Au7Pd (Cmmm): dependence of the density on strain along [100] under uniaxial stress

The aim is to find the strain along [100] under uniaxial stress at which the density of Au7Pd (Cmmm) equals 18.472 g/cm³ to within 0.005 g/cm³. Calculations were performed with EAM in LAMMPS 22 Jul 2025. The computed settings are restricted to -3, -2, -1 and 0 %.

Starting at -2 %, the calculation gives 18.532 g/cm³. It is known that stretching a crystal usually lowers its density. As the value so far is too high, the next run used 0 % and yielded 18.470 g/cm³. The result agrees with the target of 18.472 g/cm³ within the tolerance, so no further runs were made. An interpolation between the runs gives about -0.06 % as the setting for exactly 18.472 g/cm³.